Which of these 10 crystals of three elements has a bulk modulus of 56.81 GPa? We accept anything within 1.00 GPa and check candidates one by one with rVV10 calculations in the unnamed code.

Each candidate's volume per atom is already known from earlier calculations, and the table collects them:

| candidate | structure | volume per atom (Å³) |
|---|---|---|
| Ag2WSe4 | I-42m | 27.406 |
| Ga4Te3Se | Pm | 30.201 |
| VCrTe4 | P-3m1 | 26.601 |
| PtMoS4 | P-6m2 | 19.339 |
| ZrNb3S8 | P-3m1 | 20.571 |
| ZnWO4 | P2/c | 11.402 |
| PtSnTe4 | P-3m1 | 29.434 |
| NbSbS4 | P-6m2 | 21.818 |
| WMo3Te8 | P-6m2 | 26.596 |
| NbMo3S8 | Imm2 | 18.845 |

For crystals of three elements, earlier results suggest that a larger volume per atom mostly goes with a lower bulk modulus. That tells us which candidate to try.

First up is NbSbS4, with a bulk modulus of 43.83 GPa.

As the result falls short of the target, PtMoS4, with a smaller volume per atom of 19.339 Å³, is calculated next and gives 48.28 GPa.

This is below the target. The next crystal is NbMo3S8, whose volume per atom of 18.845 Å³ is smaller. It gives 57.15 GPa.

This is the one, so we stop the search here.